Among 14 films that contain aluminium, one with a band gap of 2.90 eV, within 0.08 eV, was sought. Candidates were calculated one after another with PBEsol in VASP. The mean nearest-neighbour distance of each candidate was known from earlier calculations and is listed below.

<table>
<tr><th>candidate</th><th>crystal structure</th><th>film</th><th>mean nearest-neighbour distance (Å)</th></tr>
<tr><td>Al3Co(11-20)</td><td>R-3m</td><td>7.0 Å</td><td>2.4625</td></tr>
<tr><td>Al2O3(11-20)</td><td>R3m</td><td>4.5 Å</td><td>1.7729</td></tr>
<tr><td>AlInP2(11-20)</td><td>R3m</td><td>6.0 Å</td><td>2.3881</td></tr>
<tr><td>AlAuS3(010)</td><td>Cc</td><td>16.9 Å</td><td>2.2869</td></tr>
<tr><td>ScAlN2(110)</td><td>P4/mmm</td><td>8.6 Å</td><td>2.0650</td></tr>
<tr><td>ScAl5O9(0001)</td><td>–</td><td>13 Å, Sc at the surface</td><td>1.8509</td></tr>
<tr><td>V2AlC(11-20)</td><td>P6_3/mmc</td><td>7.2 Å</td><td>2.1218</td></tr>
<tr><td>Al7Cu(110)</td><td>Pmmm</td><td>4.6 Å</td><td>2.7208</td></tr>
<tr><td>GaAlN2(11-20)</td><td>R-3m</td><td>8.8 Å</td><td>1.9627</td></tr>
<tr><td>ScAlTeC(11-20)</td><td>R3m</td><td>11.4 Å</td><td>2.1254</td></tr>
<tr><td>ScAl3In2N6(10-10)</td><td>P31m</td><td>9.8 Å</td><td>1.9145</td></tr>
<tr><td>Al2GaSb3(11-20)</td><td>P3m1</td><td>4.3 Å</td><td>2.6166</td></tr>
<tr><td>AlGaS3(001)</td><td>C2/m</td><td>6.8 Å</td><td>2.2409</td></tr>
<tr><td>Al2CoNi(010)</td><td>Pmc2_1</td><td>9.8 Å</td><td>2.3190</td></tr>
</table>

Earlier results for films that contain aluminium showed that those with a larger mean nearest-neighbour distance mostly had a smaller band gap. This trend guided the choice of candidates. The first calculation, for GaAlN2(11-20), returned 0.45 eV. Below target, so the search moved to a smaller mean nearest-neighbour distance: Al2O3(11-20) (1.7729 Å) gave 2.87 eV. This was the crystal sought, and the search for 2.90 eV ended after two runs.